We look for a crystal among 12 crystals of two elements with a minimum direct gap of 4.046 eV, to within 0.100 eV. Each candidate is calculated separately, using B3LYP in VASP. All structures were first relaxed with PBEsol and then used as they were.

We already have the mean atomic mass for all candidates, as listed here.

```
candidate           mean atomic mass (u)
Ge3N4 (Fd-3m)                      39.13
BAs (wurtzite)                     42.87
AlAs (zinc blende)                 50.95
SiGe3 (P3m1)                       61.49
SiO2 (fluorite)                    20.03
GaN (zinc blende)                  41.87
TiO2 (fluorite)                    26.62
Si3Ge2 (R3m)                       45.90
PbTe (P6_3/mmc)                   167.40
GaN (wurtzite)                     41.87
InSb (zinc blende)                118.29
Ga2O3 (R-3c)                       37.49
```

In earlier results for crystals of two elements, the minimum direct gap has mostly been smaller where the mean atomic mass is higher, so the mean atomic mass serves as a guide for picking candidates.

The search begins with InSb, whose minimum direct gap is 0.685 eV.

Since the value is too low, we pick SiO2, whose mean atomic mass is lower at 20.03 u. The calculation gives 4.035 eV.

Its result is within the tolerance, so the search stops here with this crystal as the answer.